A mean nearest-neighbour distance of 1.4422 Å, within 0.0400 Å, is sought among 13 crystals that contain oxygen. The mean nearest-neighbour distance of each candidate is obtained separately from a SevenNet-0 calculation in SevenNet. What is known beforehand is the mean atomic mass of each candidate, as given below.

| candidate | structure | mean atomic mass (u) |
|---|---|---|
| TiC2O6 | C222 | 19 |
| SnCO4 | P2 | 32 |
| ScInSiGeO7 | P1 | 34 |
| AgHgO | half-Heusler | 108 |
| ZrHf2SiO8 | R3m | 50 |
| Zr3GeO8 | R-3m | 40 |
| Sr2MnSnO6 | I4/m | 44 |
| Ti2AlCuO6 | P4/mmm | 28 |
| Al2SnPbO6 | R3 | 48 |
| NaSbSeO | R3m | 60 |
| NaLiMgGeO4 | C2/m | 24 |
| YCuO3 | cubic perovskite | 40 |
| BaCaHf2O6 | Amm2 | 63 |

For crystals that contain oxygen, earlier calculations indicate that where the mean atomic mass is higher, the mean nearest-neighbour distance is mostly larger as well. This trend steers the search.

The calculation for NaLiMgGeO4, the first candidate, yields a mean nearest-neighbour distance of 2.0112 Å.

To bring the result down, a crystal with a lower mean atomic mass is needed, and TiC2O6, with a mean atomic mass of 19 u, gives 1.4298 Å.

This result lies within the tolerance, and the crystal is the one sought.